This section follows a search through 8 copper-doped crystals for a change in volume per atom of 0.704 %, with a tolerance of 0.070 %, where each candidate was calculated in turn with r2SCAN in the unnamed code. Previous calculations supply the distance to the site's neighbours for all candidates, listed in the table that follows.

| candidate | crystal structure | defect | mean distance to neighbours (Å) |
|---|---|---|---|
| Ni3Si | Cu3Au type | Cu-doped, cell of 32 atoms | 2.466 |
| In3Ni2 | P-3m1 | Cu-doped, cell of 30 atoms | 2.779 |
| FeCo3B4 | Pm | Cu-doped, cell of 32 atoms | 2.174 |
| Ge3SnTe3Se | Pm | Cu-doped, cell of 32 atoms | 3.051 |
| Au5Sn | R32 | Cu-doped, cell of 24 atoms | 2.896 |
| NbN | NiAs type | Cu-doped, cell of 36 atoms | 2.273 |
| NiSi2 | fluorite | Cu-doped, cell of 48 atoms | 2.456 |
| AlAs | zinc blende | Cu-doped, cell of 32 atoms | 2.391 |

The choice of candidates was guided by a trend seen earlier for copper-doped crystals: where the distance to the site's neighbours is larger, the change in volume per atom is mostly smaller. Starting with Cu-doped Au5Sn, the calculation yields −1.206 %. Being too low, the result leads to Cu-doped FeCo3B4, a candidate with a smaller distance to the site's neighbours of 2.174 Å. Its calculation gives 0.713 %. The value is close enough to 0.704 % to identify this crystal as the one sought, after two runs.